Which of these 10 crystals that contain gold has a density of 7.90 g/cm³, within 0.40 g/cm³? We calculate the density one candidate at a time, using PBEsol in VASP. For every candidate, the mean atomic mass is known in advance. It is given below.

```
candidate             mean atomic mass (u)
Al2Au (antifluorite)                  83.6
Cu3Au (Cu3Au type)                    96.9
Al3Au (I4/mmm)                        69.5
AuIrO2 (R-3m)                        105.3
Ag2Au (I4/mmm)                       137.6
LiAlAu (P6_3/mmc)                     77.0
CuAu (R-3m)                          130.3
K2AuH3 (P-6m2)                        46.4
ZnAu (CsCl type)                     131.2
Na2Au (I4/mcm)                        81.0
```

In earlier results for crystals that contain gold, mean atomic mass and density mostly rise together. A higher mean atomic mass points to a higher density. The next candidate is picked on that basis. Run 1 is ZnAu. The density comes out at 14.21 g/cm³. Too high, so we look for a lower mean atomic mass. Na2Au has 81.0 u. It gives 5.44 g/cm³. A linear estimate puts the target at about 95.1 u in mean atomic mass. The nearest candidate left is Cu3Au, with 96.9 u. Result: 12.56 g/cm³. The last two results, on a straight line, point to a mean atomic mass of about 86.5 u. Al2Au (83.6 u) is nearest and gives 7.72 g/cm³. This is the crystal that was looked for. The search ends after four runs.